Calculations with PET-OMat-S, run in UPET, were set up to find the pressure at which the density of CoCuAg (Imm2) reached 9.76 g/cm³, give or take 0.03 g/cm³. Only a fixed set of settings was available for the simulations: 0, 3, 6 and 9 GPa.

Starting at 0 GPa, the calculation returned 9.35 g/cm³.

With the current value too low, the search drew on a basic fact: pressure raises the density. Following it, the next run was made at 6 GPa and gave 9.76 g/cm³. This result fell within the tolerance, so no further runs were needed. In all, the search took two runs.